Target for this search: a band gap of 0.274 eV, within 0.050 eV, among 9 crystals of space group P3m1. The candidates are calculated one by one with PBEsol in Elk. The crystal structures were relaxed beforehand with PBE. For all candidates, the mean atomic mass is available in advance. The values are as follows.

```
candidate    mean atomic mass (u)
Mg2SeS                       39.9
InAg                        111.3
SiGe                         50.4
LiCuCl2                      35.3
Ge3Sn                        84.1
Ni2Pt2IrSi4                  90.2
TiTaC                        80.3
SiSn3                        96.1
Zn2TeSe                      84.3
```

Among crystals of space group P3m1, a higher mean atomic mass has in earlier results mostly gone with a smaller band gap, and the selection is made accordingly. Starting with Ni2Pt2IrSi4, the result was 0.000 eV. The value lies below the target. The next calculation was for Ge3Sn, which has a lower mean atomic mass (84.1 u), and the result was 0.000 eV. Too low. Following the rule of thumb, TiTaC was chosen next for its lower mean atomic mass of 80.3 u, and it gave 0.000 eV. As the value is too low, the search moved to a lower mean atomic mass, choosing SiGe (50.4 u). The calculation gave 0.384 eV. After four runs, no crystal meeting the condition has been found. The results and the search rule together place the mean atomic mass of the wanted crystal between 50.4 u and 80.3 u, a range that no remaining candidate occupies. Nearest to the target of 0.274 eV was SiGe, with 0.384 eV.